I want the mean nearest-neighbour distance of Ta2NbSi6 (C222) to come to 2.5681 Å, within 0.0030 Å, and I search for the biaxial strain in the (100) plane that achieves this with PBE calculations in GPAW 26.7.0. Keep in mind that the calculations cover just -1.6, -0.8, 0, +0.8 and +1.6 %. Values in between were not computed.

Starting at −1.6 %, I obtain 2.5510 Å. With the value too low, I look at what we know: stretching a crystal usually moves its atoms apart. This points me to 0 %, and that run gives 2.5854 Å. A straight line through the last two runs reaches the target at about −0.80 %. The nearest setting available is −0.8 %, and it gives 2.5682 Å. Close enough: the search finishes here, after three runs in total.